From 12 crystals that contain titanium, a crystal is to be identified whose density is 5.265 g/cm³, within 0.200 g/cm³. The density is obtained one candidate at a time from RPBE calculations in SIESTA 5.4.2. The candidates are listed below together with their known mean atomic mass.

| candidate | structure | mean atomic mass (u) |
|---|---|---|
| TiMoSi | P-62m | 57.30 |
| TiWSi | P-62m | 86.60 |
| HfTiSi4 | F222 | 56.45 |
| TiAl | I4_1/amd | 37.42 |
| TiAlMo6 | Pm-3 | 81.32 |
| Hf3TiO8 | Cmmm | 59.28 |
| Ti3CoPd2Ge3 | Amm2 | 70.36 |
| Ti2GeO6 | C2 | 29.37 |
| TiTaSi2 | Cmmm | 71.25 |
| HfTiV2O8 | P2 | 38.02 |
| TiAlNi2 | Heusler | 48.06 |
| ZrTiNi2 | Heusler | 64.12 |

Earlier results for crystals that contain titanium show that those with a higher mean atomic mass mostly have a higher density. This guides the choice of candidates. The search begins with TiAl. Its density is calculated to be 3.709 g/cm³. The result lies below the target. The next choice is therefore TiAlNi2, whose mean atomic mass of 48.06 u is higher. Its result is 6.130 g/cm³. A straight line through the last two results puts the target at a mean atomic mass of about 44.26 u. Of the crystals left, HfTiV2O8 comes nearest, with 38.02 u. It gives 5.137 g/cm³. The search is thus complete: this crystal meets the requirement within the tolerance.